# Locating the pressure that yields a desired band gap for AlIn2AsP2 (P3m1)

We determine the pressure at which AlIn2AsP2 (P3m1) attains a band gap of 1.58 eV to within 0.01 eV, using G0W0@PBE in ABINIT. The structures used here were obtained from an earlier relaxation with PBE. Only the settings 0, 0.5, 1 and 2 GPa are admissible for the calculations.

Starting from 0.5 GPa, the calculation gives 1.43 eV.

This is too low, and one run does not show which direction raises it. A second run at 2 GPa gives 1.58 eV.

The search is complete after two runs, since this value matches the target within the tolerance.